**Search over biaxial strain in the (010) plane for a prescribed density in Sc4InN5 (Immm)**

Calculations with PBE in VASP were used to find the biaxial strain in the (010) plane that brings the density of Sc4InN5 (Immm) to 5.161 g/cm³ within 0.010 g/cm³. The computed settings are restricted to -1.6, -0.8, 0, +0.8 and +1.6 %.

A first run was made at 0 %. It gives 5.113 g/cm³. The result is too low. The side of the next step is fixed by the fact that stretching a crystal usually lowers its density, and the run at −0.8 % gave 5.167 g/cm³. The deviation from the target of 5.161 g/cm³ is within the tolerance, and the search ends after two runs. An interpolation between the runs gives about −0.711 % as the setting for exactly 5.161 g/cm³.